Search among films that contain magnesium for a given ionisation energy

Goal: find one of 9 films that contain magnesium with an ionisation energy of 5.6 eV, within 0.1 eV. Candidates are calculated one by one with PBEsol in GPAW 26.7.0.

For each candidate, the band gap is known from earlier calculations. The table shows these values.

| candidate | crystal structure | film | band gap (eV) |
|---|---|---|---|
| MgZn2SeS2(11-20) | P3m1 | 3.9 Å | 2.780 |
| MgCd2S3(100) | Pmn2_1 | 4.1 Å | 2.492 |
| Mg5Si5As8P2(11-20) | – | 10 Å, P at the surface | 0.460 |
| MgGeN2(11-20) | P3m1 | 9.6 Å | 0.775 |
| Mg3H2Cl4(100) | I4/mmm | 14.6 Å | 3.953 |
| Mg2SiSnN4(100) | I-4 | 11.8 Å | 0.193 |
| MgZn3SeS3(010) | Cm | 9.7 Å | 2.513 |
| MgZnTe2(11-20) | P3m1 | 8.8 Å | 2.247 |
| MgCdSe2(11-20) | R-3m | 3.9 Å | 1.238 |

Among films that contain magnesium, a larger band gap mostly goes with a higher ionisation energy. Earlier results show this, and the search uses it.

We start with Mg3H2Cl4(100). It gives 7.3 eV. Too high. We pick a candidate with a smaller band gap, MgCdSe2(11-20) (1.238 eV). The result is 5.3 eV. The result is below the target. Next is MgCd2S3(100), whose band gap is larger, at 2.492 eV. It gives 6.2 eV. Above the target, so we move to a smaller band gap. MgZnTe2(11-20) has 2.247 eV and gives 5.6 eV. The search is complete. This is the crystal it was looking for.